LaLuAl2O6 (R32): strain along [0001] under uniaxial stress required for a specified density

This search looks for the strain along [0001] under uniaxial stress that brings the density of LaLuAl2O6 (R32) to 7.444 g/cm³, to within 0.007 g/cm³, using MACE-MPA-0+D3(BJ) calculations in MACE 0.3.16. The workflow accepts -1, 0, +1 and +2 % as settings and no others.

A first calculation at 0 % gives 7.396 g/cm³.

−1 % is chosen next because the value is too low and stretching a crystal usually lowers its density. The calculation returns 7.444 g/cm³.

The result matches the target 7.444 g/cm³ within the tolerance, so no further runs are needed.